Solution: choosing among crystals that contain vanadium by density

The task is to find, among 9 crystals that contain vanadium, a crystal whose density is 6.2 g/cm³ to within 0.3 g/cm³. The density is computed with PBE in GPAW 26.7.0, one crystal after another.

As a guide we use the mean atomic mass, known for all candidates and listed below.

| candidate | mean atomic mass (u) |
|---|---|
| Ba2VSiO6 (P4/mmm) | 44.97 |
| VFeCoGe (F-43m) | 59.59 |
| Ta3VMo2C6 (Pm) | 71.48 |
| NbV5Ga2 (P-4m2) | 60.88 |
| VMnP (P4/nmm) | 45.62 |
| NaVS2 (R-3m) | 34.51 |
| VAl2 (I4/mmm) | 34.97 |
| V3Ir (Pm-3n) | 86.26 |
| TiVO3 (R3c) | 29.36 |

Earlier results for crystals that contain vanadium show that those with a higher mean atomic mass mostly have a higher density. We use this to decide which candidate to try next.

The first calculation, for VFeCoGe, gives 8.3 g/cm³. The value exceeds the target, so Ba2VSiO6, with a lower mean atomic mass of 44.97 u, comes next and gives 6.3 g/cm³. This is the crystal that meets the target of 6.2 g/cm³, so the search is complete.